Which of 11 crystals of space group P-43m has a maximum zone-centre phonon frequency without LO shift of 720.5 cm⁻¹, within 20.0 cm⁻¹? We calculated the maximum zone-centre phonon frequency without LO shift with PBEsol in VASP, one candidate at a time.

Values of the bulk modulus from earlier calculations are collected for all candidates in the following table.

```
candidate  bulk modulus (GPa)
Ba4GeBr4                   22
GaB3P4                    139
B4PN3                     290
Mg3Ag2Se4                  50
Si7Sn                      84
Mg3ZnO4                   127
Zn3BeS4                    83
AlB3P4                    136
Al3InAs4                   68
In4AsN3                   104
Si3Sn5                     55
```

For crystals of space group P-43m, earlier results indicate that the maximum zone-centre phonon frequency without LO shift is mostly higher where the bulk modulus is higher. The search made use of this relation.

The first candidate, Mg3Ag2Se4, gives a maximum zone-centre phonon frequency without LO shift of 279.5 cm⁻¹. Since the result is too low, GaB3P4, whose bulk modulus is higher at 139 GPa, was calculated next, giving 710.4 cm⁻¹. As this value matches the target within the tolerance, the search ends with this crystal, after two runs in total.